The question is which of 12 crystals of three elements has a maximum zone-centre phonon frequency without LO shift of 537.80 cm⁻¹, within 20.00 cm⁻¹. To answer it, the maximum zone-centre phonon frequency without LO shift is calculated with PBEsol in SIESTA, one candidate after the other. For every candidate, the mean atomic mass is known in advance and given below.

<table>
<tr><th>candidate</th><th>structure</th><th>mean atomic mass (u)</th></tr>
<tr><td>LiIn2Bi</td><td>Heusler</td><td>111.39</td></tr>
<tr><td>Sn2SeS</td><td>Pmmn</td><td>87.11</td></tr>
<tr><td>CaClF</td><td>P4/nmm</td><td>31.51</td></tr>
<tr><td>ZnHgSe2</td><td>P6_3mc</td><td>105.98</td></tr>
<tr><td>TiSiC2</td><td>P6_3mc</td><td>24.99</td></tr>
<tr><td>ZnPbSe2</td><td>P6_3mc</td><td>107.63</td></tr>
<tr><td>Sn2SeS</td><td>R-3m</td><td>87.11</td></tr>
<tr><td>Zn2CdO3</td><td>I-4m2</td><td>48.53</td></tr>
<tr><td>In5As2N3</td><td>I-4m2</td><td>76.60</td></tr>
<tr><td>GePbO2</td><td>Cmc2_1</td><td>77.96</td></tr>
<tr><td>Zr2NbO6</td><td>P-3m1</td><td>41.26</td></tr>
<tr><td>CdGeN2</td><td>R-3m</td><td>53.26</td></tr>
</table>

Within crystals of three elements, those with a higher mean atomic mass have mostly shown a lower maximum zone-centre phonon frequency without LO shift in earlier results, and this guides the search.

1. We start with Sn2SeS (R-3m), which gives 183.40 cm⁻¹.
2. To bring the value up, the search moves to a lower mean atomic mass. With 41.26 u, Zr2NbO6 is chosen, and it gives 565.88 cm⁻¹.
3. A linear estimate from the last two results places the target near a mean atomic mass of 44.63 u. The closest remaining candidate is Zn2CdO3 (48.53 u), which yields 532.77 cm⁻¹.

This meets the target: Zn2CdO3 gives 532.77 cm⁻¹.